The target is a band gap of 1.51 eV, within 0.10 eV, among 15 crystals of three elements. Each candidate is calculated in turn with PBE+D3(BJ), using CP2K 2026.2. Structural relaxation preceded these calculations and was done with PBEsol.

For every candidate the mean atomic mass is already available:

| candidate | mean atomic mass (u) |
|---|---|
| MgZn5O6 (C2) | 37.3 |
| AlInAs2 (P-6m2) | 72.9 |
| Zn3HgSe4 (Pm) | 89.1 |
| LiGaS2 (P2_1) | 35.2 |
| GaInN2 (R3m) | 53.1 |
| SrCd2Ag (P4/mmm) | 105.1 |
| SnSiO4 (I-4) | 35.1 |
| Zn2CdO3 (R3) | 48.5 |
| NaAg4Sn2 (R-3m) | 98.8 |
| Li2TeO4 (Cmcm) | 29.4 |
| MgSnO3 (R-3) | 38.2 |
| In6Au2Sn (P-3m1) | 133.5 |
| MgZnO2 (R3m) | 30.4 |
| SnSiO4 (C2) | 35.1 |
| BaSnO3 (cubic perovskite) | 60.8 |

For crystals of three elements, earlier results show that the band gap is mostly smaller where the mean atomic mass is higher. This rule guides which candidate comes next.

1. The search opens with AlInAs2, whose band gap comes out as 0.00 eV.
2. Since the result falls short of the target, SnSiO4 (I-4) follows, its mean atomic mass being lower at 35.1 u. The result is 3.43 eV.
3. Linear estimate: a mean atomic mass near 56.3 u. The closest remaining candidate is GaInN2, at 53.1 u, with a result of 0.24 eV.
4. A straight line through the last two results puts the target at a mean atomic mass of about 45.9 u. Of the remaining candidates, Zn2CdO3 comes nearest (48.5 u) and gives 0.25 eV.
5. The value is below the target. A candidate with a lower mean atomic mass, MgZn5O6 at 37.3 u, gives 1.08 eV.
6. With the result too low, LiGaS2 is chosen for its lower mean atomic mass of 35.2 u. It returns 2.39 eV.

No match was found. Judging by the results gathered and the rule used to steer the search, the expected mean atomic mass lies between 35.2 u and 37.3 u, but none of the candidates not yet tried falls within it. Of the crystals computed, MgZn5O6 came closest, at 1.08 eV.